Target: band gap of 3.68 eV, within 0.20 eV, among 12 crystals of space group C2/m that contain nitrogen. Method LDA, program GPAW, one candidate per run. The calculations used structures previously relaxed with PBEsol. For every candidate the mean atomic mass is known beforehand. It is given below.

```
candidate  mean atomic mass (u)
Hf5N5O2                   82.87
ScAlN2                    24.99
Al5GaN6                   24.06
ZrHf3N4                   85.34
MgCd2C3N6                 30.77
Zr2HfN3                   67.16
Y2Sc2InN5                 45.26
KNa2N9                    17.60
Hf2CrN3                   75.17
NaN3                      16.25
Sc5Al2N7                  26.91
K2NaN9                    18.94
```

Previous results show that, for crystals of space group C2/m that contain nitrogen, the mean atomic masses and band gaps mostly move in opposite directions: a higher mean atomic mass goes with a smaller band gap. The choice was made accordingly.

First run, Y2Sc2InN5: band gap 0.70 eV.

To raise the value, NaN3 is calculated (mean atomic mass 16.25 u, lower): 3.79 eV.

This matches the target within the tolerance, and the search ends with this crystal.